We want to find the share of Cd replaced by In at which CdO (rock salt) has a lattice parameter a of 4.7169 Å, within 0.0040 Å. The runs are done with PBEsol in Quantum ESPRESSO. Keep in mind that calculations are available only at 0, 6.25, 12.5 and 25 %, so the answer has to be one of these settings.

We start at 6.25 % and obtain 4.7012 Å. Since the result lies below the target and a single run shows no trend, we add a run at 12.5 %. It gives 4.7094 Å. The last step went the right way but not far enough, so we go further, to 25 %. This gives 4.7287 Å. Between 12.5 % and 25 % there is no further setting to try, and neither of them is within the tolerance of the target, which lies between their results. The best we can report is 12.5 %, giving 4.7094 Å. If we draw a straight line between the two results, it crosses 4.7169 Å near 17.4 %.